Selection of a crystal by mean nearest-neighbour distance from crystals of two elements

The target was a mean nearest-neighbour distance of 1.7776 Å, within 0.0300 Å, among 9 crystals of two elements. Calculations used PBEsol in the unnamed plane-wave code, one candidate at a time. Each candidate's mean atomic mass was available in advance and is tabulated here.

| candidate | mean atomic mass (u) |
|---|---|
| TaNb3 (P4/mmm) | 114.9 |
| AgAu4 (R-3m) | 179.2 |
| LiO (P6_3/mmc) | 11.5 |
| AlCu5 (P-62m) | 57.5 |
| KBi2 (cubic Laves) | 152.4 |
| Rh3O4 (Fd-3m) | 53.2 |
| TlPd3 (I4/mmm) | 130.9 |
| NbW2 (I4/mmm) | 153.5 |
| Ru2B3 (P6_3/mmc) | 46.9 |

Earlier data on crystals of two elements linked a higher mean atomic mass with a larger mean nearest-neighbour distance in most cases. This relation, limited to crystals of two elements, directed the search.

Candidate 1, KBi2, gave a mean nearest-neighbour distance of 3.5330 Å. Since the value exceeded the target, LiO was chosen for its lower mean atomic mass of 11.5 u. Its result was 1.7828 Å. This was the crystal sought, and the search for 1.7776 Å ended after two runs.